The aim is to find the thickness of a film with (001) faces at which the electron affinity of TiO2 (I4_1/amd) comes to 4.710 eV, within 0.006 eV. Calculations with r2SCAN+rVV10 in the unnamed plane-wave code are used for this. Runs may be made at 7.2, 12, 16.7 and 21.5 Å. No other settings are possible.

At 7.2 Å, the first calculation yields 4.567 eV.

Since the first run was made at an extreme setting and returned a value that was too low, the search can continue in one direction only. The next run used 16.7 Å and gave 4.707 eV. Since this is within the tolerance, the search is closed, having taken two runs in total.